To find the biaxial strain in the (100) plane at which Sr2ZrTiO6 (I4/m) has a minimum direct gap of 2.66 eV (within 0.01 eV), I ran PBEsol calculations in VASP. Runs are restricted to the following settings: -0.75, 0, +0.75 and +1.5 %.

I started at 0 %, which gives 2.70 eV. The value is above the target. With a single point the direction is unknown, so I tried +0.75 % next, which gives 2.66 eV. With this result inside the tolerance, the search is complete after two runs.